## Target band gap for Se2C (rutile): search over the pressure

The band gap of Se2C (rutile) is to be brought to 0.84 eV, within 0.06 eV, by choice of the pressure. Runs at several settings are calculated with optB88-vdW in VASP. Only the settings 0, 1.5, 3, 4.5 and 6 GPa can be used for the runs.

First, 0 GPa is tried. This gives 2.04 eV. Too high a value was returned by the first run, made at an extreme setting. This left settings on a single side, of which 3 GPa was taken next. It gave 1.25 eV. The linear estimate from the last two runs is about 4.6 GPa. At 4.5 GPa, the closest setting available, 1.02 eV is obtained. A straight line through the last two runs reaches the target at about 5.7 GPa. The nearest available setting, 6 GPa, gives 0.84 eV. With this, the target of 0.84 eV is met within the tolerance, and the search is ended.

The table below lists every run described above, in the order in which it was performed.

| pressure (GPa) | band gap (eV) |
|---|---|
| 0 | 2.04 |
| 3 | 1.25 |
| 4.5 | 1.02 |
| 6 | 0.84 |